This search looked for a crystal among 11 crystals that contain zinc whose minimum direct gap was 0.935 eV to within 0.060 eV. Each candidate was calculated separately with LDA in FLEUR. The geometries had been relaxed with a different method, PBE, prior to these calculations.

Each candidate is listed below with its mean atomic mass, which was known before the search.

```
candidate     structure  mean atomic mass (u)
ZnSe           wurtzite                    72
ZnTe        zinc blende                    96
MgZn2CdTe4         P3m1                    97
CdZnS2             P3m1                    60
ZnAl2Se4            I-4                    62
ZnCd2TeSe2         P3m1                    96
Zn3Te2Se           P3m1                    88
MgZnO2            P-4m2                    30
ZnCdTe2            P3m1                   108
Zn4TeSe2S           I-4                    72
MgZnCd2Te4           Cm                   103
```

Among crystals that contain zinc, a higher mean atomic mass had mostly gone with a smaller minimum direct gap in earlier results, and the choice was guided by this.

ZnTe was calculated first and gave 0.840 eV. To bring the value up toward the target, Zn3Te2Se was taken next for its lower mean atomic mass of 88 u. The result was 0.332 eV. The result for Zn3Te2Se did not follow the rule of thumb and moved away from the target. Mean atomic mass was evidently not all that mattered, and further candidates were calculated. Being too low, the value called for a crystal with a lower mean atomic mass. ZnAl2Se4, at 62 u, was chosen and gave 1.921 eV. To bring the value down toward the target, ZnSe was taken next for its higher mean atomic mass of 72 u. The result was 0.919 eV. This crystal met the tolerance, and the search ended with it. In total, four runs were made.